Calculations with r2SCAN in GPAW 26.7.0 are used to find out at which biaxial strain in the (001) plane the density of Cu3Ag (C2/m) equals 9.358 g/cm³, within 0.008 g/cm³. Only the following settings are available for runs: -1.2, 0, +1.2 and +2.4 %.

We begin at 0 % and obtain 9.454 g/cm³.

At this stage the value is too high. Physics helps with the next step: stretching a crystal usually lowers its density. We therefore choose +2.4 %, which gives 9.363 g/cm³. That is within the tolerance, and the search is complete.